Target: a lattice parameter a of 6.384 Å (tolerance 0.020 Å) for HfTi3O8 (Immm), to be reached by adjusting the share of Ti replaced by Sn. Method PBE, code Quantum ESPRESSO. Runs are possible at 0, 33.3, 66.7 and 100 % only.

The first run, at 100 %, gives 6.492 Å. The value from the first run, taken at a range limit, exceeds the target. The search continues on the one open side with 33.3 %, which gives 6.204 Å. The last two results, joined by a straight line, reach the target at about 75 %. At 66.7 %, the nearest available setting, the result is 6.375 Å. At 66.7 %, the result is 6.375 Å, which meets the target of 6.384 Å. This took three runs.

The following table gives all runs in the order in which they were carried out.

| share replaced (%) | a (Å) |
|---|---|
| 100 | 6.492 |
| 33.3 | 6.204 |
| 66.7 | 6.375 |